Using MACE with MACE-MPA-0, a series of runs is made to locate the pressure at which the density of LaTiNO2 (Pmma) matches 6.517 g/cm³ to within 0.020 g/cm³. The set of permitted settings is limited to 0, 5, 10 and 15 GPa, and any run must use one of these.

Run one is made at 5 GPa and gives 6.356 g/cm³. It is known that pressure raises the density. With the present value too low, the search therefore moves to 10 GPa, which returns 6.504 g/cm³. That lies within tolerance of the target of 6.517 g/cm³, and the search stops after two runs.